**On the biaxial strain in the (0001) plane required for a given band gap of Si6SnC7 (R3m)**

This section seeks the biaxial strain in the (0001) plane that brings the band gap of Si6SnC7 (R3m) to 0.543 eV within 0.030 eV, using a series of LDA calculations in CP2K 2026.2. These calculations start from structures that had already been relaxed with r2SCAN. The set of settings at which calculations were possible is limited to -2, -1, 0, +1 and +2 %.

At 0 %, the initial run yields 0.708 eV. As the value is too high and the direction of change is not yet known, a further calculation is performed at -2 %. It gives 0.391 eV. A linear estimate from the last two runs places the target near -1.0 %. The closest setting that can be used is -1 %, and there the value is 0.558 eV. The result is therefore within the tolerance, and the search concludes.